**Density of states near the Fermi level across films that contain cobalt and the search for a target value**

Which of these 10 films that contain cobalt has a density of states near the Fermi level of 0.660 states/eV per atom, within 0.020 states/eV per atom? To find out, I calculate the density of states near the Fermi level for one candidate at a time with PBEsol in VASP.

We already have the mean nearest-neighbour distance of each candidate from earlier calculations. I have listed them here:

| candidate | crystal structure | film | mean nearest-neighbour distance (Å) |
|---|---|---|---|
| GaCo3(0001) | P6_3/mmc | 6.1 Å | 2.4523 |
| CoWP(001) | Pnma | 13.4 Å | 2.2405 |
| FeCoSi4(110) | – | 8 Å, Co at the surface | 2.2922 |
| FeCoPt(11-20) | P3m1 | 6.6 Å | 2.3955 |
| Al3Co(11-20) | R-3m | 4.2 Å | 2.4642 |
| FeCoB2(100) | Pmn2_1 | 4.5 Å | 1.9318 |
| CoReSi2(001) | P2_1 | 14.0 Å | 2.3340 |
| Co6Ir(100) | C2/m | 8.2 Å | 2.4046 |
| HfCoIrSi2(110) | Cmme | 9.5 Å | 2.3477 |
| CaCo2AsP(101) | – | 7 Å, P at the surface | 2.3184 |

Earlier results for films that contain cobalt show that those with a larger mean nearest-neighbour distance mostly have a higher density of states near the Fermi level, so I used that to guide the choice.

1. The first candidate was Co6Ir(100), with a density of states near the Fermi level of 1.113 states/eV per atom.
2. The value is too high, so the next choice was CoWP(001), whose mean nearest-neighbour distance is smaller at 2.2405 Å. It came out at 0.673 states/eV per atom.

Since that is close enough to 0.660 states/eV per atom, this crystal is the one the search was meant to find, and the search ends after two runs.